**Screening crystals that contain silicon for a chosen value of the bulk modulus**

Which of 15 crystals that contain silicon has a bulk modulus of 54.77 GPa, within 8.00 GPa, is settled here by calculating the candidates one after another with PET-MAD-S 1.6 in UPET.

Listed in the following table is the formation energy of each candidate, as obtained in earlier calculations.

| candidate | formation energy (eV/atom) |
|---|---|
| Zr2TiPdSi4 (Pm) | -0.665 |
| TaNbW2Si8 (P-1) | -0.362 |
| ZrVSi2 (Pmmm) | -0.310 |
| NbMo2Si6 (C2/m) | -0.451 |
| Si5Pb3 (Cm) | 0.320 |
| CuAgSi (P6_3/mmc) | 0.234 |
| WMoSiC (P3m1) | -0.140 |
| TiNbV2Si4 (Pmmm) | -0.337 |
| Si3GeSn2N8 (Pm) | -0.477 |
| SiSn2Pb (P3m1) | 0.222 |
| Si3Ge4SnPbC (Cm) | 0.316 |
| HfTiSi4 (Amm2) | -0.545 |
| TiSi5N8 (I-4) | -1.220 |
| SiGe2Pb (P-4m2) | 0.192 |
| HfNbSi (P3m1) | -0.189 |

As earlier results for crystals that contain silicon show, those with a higher formation energy tend to have a lower bulk modulus, which serves as a guide in choosing candidates.

First, HfTiSi4 is calculated, giving a bulk modulus of 130.39 GPa. Too high a result points to a higher formation energy, and WMoSiC, at -0.140 eV/atom, is calculated next, yielding 260.74 GPa. Contrary to expectation, the value for WMoSiC moves away from the target. Clearly formation energy is not the only factor, and the search continues. To bring the value down, the next candidate is Si5Pb3, whose formation energy is higher at 0.320 eV/atom. The result is 49.40 GPa. Since the result is close enough to the target of 54.77 GPa, this is the crystal sought, found after three runs.